On the biaxial strain in the (0001) plane required for a specified in-plane stress in Zn2GeSnO6 (R3)

At which biaxial strain in the (0001) plane does the in-plane stress of Zn2GeSnO6 (R3) come to 3.4 GPa, within a tolerance of 0.6 GPa? Calculations with PBEsol, carried out in VASP, are used to answer this. Runs were possible at -1.6, -0.8, +0.8 and +1.6 % only, and the discussion below is confined to these settings.

At −0.8 %, the initial calculation yields a value of −3.3 GPa. At +1.6 %, the calculation gives 6.1 GPa. This setting was selected because the preceding value was too low and because more stretching needs more tensile stress.

A straight line through the last two results reaches the target at about +0.91 %. The nearest available setting is +0.8 %, which gives 3.1 GPa. The result agrees with the target of 3.4 GPa to within the tolerance, so no further runs are required.